We're looking among 10 crystals that contain aluminium for one with a minimum direct gap of 0.745 eV, to within 0.100 eV. We work through them one by one, using PBEsol in VASP 6.6.1.

From earlier calculations we already know the mean nearest-neighbour distance for every candidate. The table lists them.

```
candidate    structure  mean nearest-neighbour distance (Å)
Mg2Sc3AlO8        R-3m                                 1.99
Al8Sb3AsP4         R3m                                 2.43
Al2PbO4           Ama2                                 1.84
AlI3O9            P6_3                                 1.84
Al5Ga3N8            Cm                                 1.90
AlIn3N4             Pm                                 2.02
Al4SbAs3         I-42m                                 2.49
Y6AlGaN8          P3m1                                 2.04
Al2Ga5InAs8         Cm                                 2.46
LaLuAl2O6       P2_1/c                                 1.86
```

Earlier results for crystals that contain aluminium show that those with a larger mean nearest-neighbour distance mostly have a smaller minimum direct gap. We can use that to guide the choice.

Our first calculation is for Al2PbO4, and it gives 3.910 eV.

Too high. Next is Al8Sb3AsP4, whose mean nearest-neighbour distance is larger at 2.43 Å, and it gives 0.487 eV.

Since the result is below the target, we pick Y6AlGaN8 with its smaller mean nearest-neighbour distance of 2.04 Å. That gives 1.099 eV.

If you put the results so far next to the rule that guided the search, the window for mean nearest-neighbour distance is 2.04 Å to 2.43 Å. That's where the crystal we're after should be. The trouble is that none of the remaining candidates lands there. Our nearest result is for Al8Sb3AsP4: 0.487 eV.